### Which of the crystals of space group I4/mmm has the wanted Fermi velocity?

The task is to find, among 11 crystals of space group I4/mmm, a crystal whose Fermi velocity is 11.3 ×10⁵ m/s. A deviation of 0.4 ×10⁵ m/s is allowed. The calculations use PBEsol in VASP 6.6.1, one crystal after another.

Start with what is known. Earlier calculations give the following mean nearest-neighbour distances for the candidates.

| candidate | mean nearest-neighbour distance (Å) |
|---|---|
| KN2 | 1.676 |
| RbN2 | 1.726 |
| Ag | 2.803 |
| AgPt2 | 2.748 |
| PtRh3 | 2.696 |
| MgAu2 | 2.803 |
| Pt | 2.703 |
| Al3Ag | 2.854 |
| CaCu2 | 2.613 |
| Cu3Pb | 2.743 |
| CsN2 | 1.784 |

What do earlier results tell us? For crystals of space group I4/mmm, the Fermi velocity is mostly higher when the mean nearest-neighbour distance is larger. We pick candidates with this in mind.

The first candidate is CaCu2. Its Fermi velocity comes out as 5.6 ×10⁵ m/s.

The value falls short of the target. Next is Al3Ag, with a larger mean nearest-neighbour distance, namely 2.854 Å. The calculation gives 13.3 ×10⁵ m/s.

We are too high. A crystal with a smaller mean nearest-neighbour distance should help. Pt has 2.703 Å and gives 6.7 ×10⁵ m/s.

This is too low. So we pick a crystal with a larger mean nearest-neighbour distance: MgAu2, with 2.803 Å. It gives 11.1 ×10⁵ m/s.

This crystal meets the target of 11.3 ×10⁵ m/s. We stop after four runs.